Problem: at which biaxial strain in the (001) plane does the mean nearest-neighbour distance of BiSb3Te3Se3 (R3m) reach 2.936 Å, within 0.001 Å? We answer this with r2SCAN+D3(BJ) calculations in VASP. Calculations are available only at the following settings: -2.25, -1.5, -0.75 and 0 %.

Starting at 0 %, the calculation yields 2.958 Å. Physics tells us that stretching a crystal usually moves its atoms apart. With the current value too high, the search moves to −0.75 %, which gives 2.951 Å.

Drawing a straight line through the last two points gives an estimate of about −2.36 %. We run the nearest setting, −2.25 %, and get 2.937 Å. This is within the tolerance, so the search ends.